We ask at which pressure the lattice parameter a of CuI (zinc blende) reaches 5.9000 Å, within 0.0100 Å, and answer this with calculations using PBE in Quantum ESPRESSO. Runs are available at 0, 2, 4 and 8 GPa and at no other settings.

At 0 GPa, the first calculation yields 6.0738 Å.

The value so far is too high. Since pressure usually shortens the lattice parameters, the search moves to 2 GPa, which gives 5.9816 Å.

Drawing a straight line through the two latest results puts the target near 3.8 GPa. At 4 GPa, the closest setting on offer, the result is 5.9064 Å.

This is within the tolerance of the target value, so the search ends.